We search 11 fluorine vacancies in crystals that contain fluorine for a defect formation energy of 6.536 eV within 0.100 eV, running PBEsol in Quantum ESPRESSO on one candidate after another. Earlier calculations supply the maximum shift of a host atom for every candidate. The table collects these values.

```
candidate   crystal structure                                                                 defect  max. shift of a host atom (Å)
K2GeF6                  P-3m1                                            F vacancy, cell of 26 atoms                           0.20
FeF2                 P4_2/mnm                                            F vacancy, cell of 23 atoms                           0.14
CsKF2                  P4/mmm                     F vacancy (next to 4 Cs and 2 K), cell of 31 atoms                           0.21
Rb4TiPtF12              P-3m1                              F vacancy (5-fold site), cell of 35 atoms                           0.32
Na4LiF5                  R-3m                              F vacancy (site 2 of 3), cell of 29 atoms                           0.08
BaPbF6                   R-3m  F vacancy, +1.6% biaxial strain in the (0001) plane, cell of 23 atoms                           0.36
CaCdF4                   R-3m                    F vacancy (next to 3 Ca and 1 Cd), cell of 23 atoms                           0.27
BaLiF3       cubic perovskite                                            F vacancy, cell of 39 atoms                           0.06
RbMgF3               P6_3/mmc                              F vacancy (site 2 of 2), cell of 29 atoms                           0.07
PdF3                     R-3c                                            F vacancy, cell of 31 atoms                           0.17
Ba3CdF8                    Pm                              F vacancy (site 6 of 8), cell of 23 atoms                           0.73
```

Earlier results for fluorine vacancies in crystals that contain fluorine show that a larger maximum shift of a host atom mostly goes with a lower defect formation energy. This guides the choice of the next candidate.

1. Starting with the F vacancy in Rb4TiPtF12, we obtain 3.492 eV.
2. Below target. Next comes the F vacancy in RbMgF3, with a smaller maximum shift of a host atom (0.07 Å), and the result is 6.809 eV.
3. The linear estimate from the last two results points to a maximum shift of a host atom near 0.09 Å. We take the F vacancy in Na4LiF5 (0.08 Å), the nearest of those left, and get 6.504 eV.

This crystal meets the target of 6.536 eV, so the search ends after three runs.